Finding a target maximum zone-centre phonon frequency without LO shift among crystals of the CsCl type

The task is to find, among 8 crystals of the CsCl type, one with a maximum zone-centre phonon frequency without LO shift of 186.1 cm⁻¹, to within 2.0 cm⁻¹. Each candidate is calculated separately with PW91 in VASP. Before the search begins, the mean atomic mass is already available for every candidate, as shown below.

```
candidate  mean atomic mass (u)
CoPt                     127.01
TaNb                     136.93
TiNi                      53.28
MgAu                     110.64
TiCo                      53.40
HfRu                     139.78
MgAg                      66.09
TaRu                     141.01
```

Within crystals of the CsCl type, the maximum zone-centre phonon frequency without LO shift has mostly been lower where the mean atomic mass is higher, according to earlier results. This rule, limited to crystals of the CsCl type, steers the choice of candidates.

The first calculation, for MgAg, gives a maximum zone-centre phonon frequency without LO shift of 193.2 cm⁻¹.

That is too high, so the next candidate has a higher mean atomic mass: MgAu, with 110.64 u. It gives 186.8 cm⁻¹.

The search ends with this crystal, after two runs.